Search over pressure for a wanted lattice parameter a of Rh5B4 (P6_3/mmc)

For Rh5B4 (P6_3/mmc), the pressure was sought at which the lattice parameter a equals 3.3370 Å, within 0.0020 Å. The answer was obtained from PET-OMat-S calculations in UPET. No runs can be made at settings other than 0, 5, 10, 15 and 20 GPa.

First, a run at 5 GPa was made, giving 3.3294 Å. It is known that pressure usually shortens the lattice parameters. With the current value too low, the search was therefore moved to 0 GPa, where 3.3417 Å was found. Neither 0 GPa nor 5 GPa gives a result within the tolerance, although the target of 3.3370 Å lies between their results and no available setting lies between them. The closest value, 3.3417 Å, was obtained with 0 GPa. The target would be reached at about 1.9 GPa on a straight line between the two.